## A target Young's modulus among crystals of space group Cm that contain nitrogen

Target: a Young's modulus of 199.68 GPa, give or take 10.00 GPa. Candidates: 13 crystals of space group Cm that contain nitrogen. Method: MACE-MPA-0 in MACE, one crystal per run. From earlier calculations, the volume per atom of each candidate is already known:

```
candidate,volume per atom (Å³)
TaVCN,10.19
ScGa2N3,12.54
Zr2Hf4CN5,11.93
YScAlInN4,12.41
Al4PN3,12.89
Al4Ga4As5PN2,19.45
In6PN5,17.51
LuY3Si6N8O6,11.88
ZrHf5C3N3,12.20
Ga3InN4,12.64
Ta5WN3,13.38
Sc3GaIn2N6,14.50
GaIn5As2N4,18.78
```

For crystals of space group Cm that contain nitrogen, earlier results point one way: a larger volume per atom mostly comes with a lower Young's modulus. The choice of candidate follows this.

1. The first run, for Al4PN3, gives 183.06 GPa.
2. Too low. So next a crystal with a smaller volume per atom: YScAlInN4, whose volume per atom is 12.41 Å³. It gives 199.59 GPa.

This is the crystal that was sought, with a value matching 199.68 GPa.